For TiPdSi2 (P2_1/m), the pressure is adjusted until the lattice parameter a comes to 4.806 Å, within 0.003 Å. The lattice parameter a is calculated with PBEsol in VASP. Runs are available only at 0, 3, 6 and 9 GPa.

The first run, at 0 GPa, gives 4.869 Å. So far the result is too high. Because pressure usually shortens the lattice parameters, the search moved to 3 GPa. That run gave 4.847 Å. The last two runs, joined by a straight line, point to about 8.6 GPa. The next run is at 9 GPa, the nearest setting. It gives 4.808 Å. The search finished after three runs. The last result is within the tolerance.